**Finding the biaxial strain in the (0001) plane that gives Fe3RuSi4 (R3) a set mean nearest-neighbour distance**

VASP calculations with PBE guide the search. The target is a mean nearest-neighbour distance of 2.299 Å for Fe3RuSi4 (R3), within 0.001 Å. We vary the biaxial strain in the (0001) plane. Only a fixed set of settings is available: -1, -0.5, 0, +0.5 and +1 %.

We start at 0 %. The result is 2.303 Å. Our current result is too high. Because stretching a crystal usually moves its atoms apart, we choose -1 % next. That run gives 2.293 Å. Fit a straight line to the last two points. It predicts the target at about -0.40 %. At -0.5 %, the nearest setting, we obtain 2.299 Å. This is close enough. We end the search here.